# Selecting from crystals of space group P4/mmm by transverse speed of sound

Problem: which of 11 crystals of space group P4/mmm has a transverse speed of sound of 3.5 km/s, within 0.1 km/s? We calculate the transverse speed of sound one candidate at a time, with PBE in VASP. The table lists the mean nearest-neighbour distance of each candidate. These values come from earlier calculations.

\begin{tabular}{lr}
\hline
candidate & mean nearest-neighbour distance (Å) \\
\hline
LaIn2Sn & 3.346 \\
FeCoNi2 & 2.477 \\
Ga2Co & 2.505 \\
TaCu2Ru & 2.616 \\
Ta2Cu & 2.604 \\
TiNbB2 & 2.283 \\
Sr2ScNbO6 & 2.148 \\
CaLiMg2 & 3.131 \\
Sr2ZrSnO6 & 2.231 \\
Ba2TiNbO6 & 2.198 \\
SrTiAl2O6 & 1.980 \\
\hline
\end{tabular}

We can use a trend found in earlier results for crystals of space group P4/mmm. In these crystals, the transverse speed of sound is mostly lower where the mean nearest-neighbour distance is larger. That guides our choice.

A first calculation for TiNbB2 yields a transverse speed of sound of 4.7 km/s.

Too high. Next comes TaCu2Ru, with a larger mean nearest-neighbour distance of 2.616 Å. It yields 2.3 km/s.

A straight line through the last two results puts the target at a mean nearest-neighbour distance of about 2.450 Å. Of the remaining crystals, FeCoNi2 comes nearest, with 2.477 Å. It gives 3.3 km/s.

Step one is to fix the range. By the search rule and the results so far, the mean nearest-neighbour distance of the wanted crystal lies between 2.283 Å and 2.477 Å. Step two is to compare the untried candidates with this range. No candidate falls within it. The closest result stays with FeCoNi2, at 3.3 km/s.